Controlling the maximum zone-centre phonon frequency without LO shift of MgZn2S3 (P3m1) with the biaxial strain in the (0001) plane

Runs with PET-OMAD-S+D3(BJ) in UPET 0.3.1 were used to locate the biaxial strain in the (0001) plane at which the maximum zone-centre phonon frequency without LO shift of MgZn2S3 (P3m1) equals 380.63 cm⁻¹ to within 0.90 cm⁻¹. Only 0, +1, +2 and +3 % are available as settings for the runs.

I started at 0 %, which gives 393.67 cm⁻¹. The first result, taken at the outermost setting, exceeded the target. The search can only move one way from there, so +1 % followed, giving 386.61 cm⁻¹. Linearly, the last two runs point to about +1.8 %. The nearest setting is +2 %, and the calculation there gives 380.44 cm⁻¹. That result is within the tolerance of the target, which ends the search.